For Mg4CdO5 (I-4m2), the aim is to find the biaxial strain in the (001) plane at which the volume per atom becomes 13.24 Å³, within 0.01 Å³. This was done with PET-OMat-S, using UPET. I should say that runs are possible at -0.8, 0, +0.8 and +1.6 % and at nothing in between.

The first run, at 0 %, gave 13.13 Å³. Up to now the value is too low. It is known that stretching a crystal usually gives it more volume. Following that, the search moves on to +1.6 %, where the result is 13.24 Å³. That meets the target within the tolerance, so there was no need to go further. In all, the search used two runs.